# Finding the share of Zr replaced by Sn at which Zr3HfO8 (C2/m) has a given lattice parameter c

We want the lattice parameter c of Zr3HfO8 (C2/m) to be 4.853 Å, within 0.004 Å. The question is which share of Zr replaced by Sn gives this. Calculations with SevenNet-l3i5 in SevenNet answer it. The runs can be done at 0, 33.3, 66.7 and 100 %. No other settings are possible.

The first run is at 33.3 %. It gives 4.890 Å. The value is above the target. We do not yet know the direction. A second run at 66.7 % gives 4.854 Å. This value is close enough to the target of 4.853 Å. The search stops here.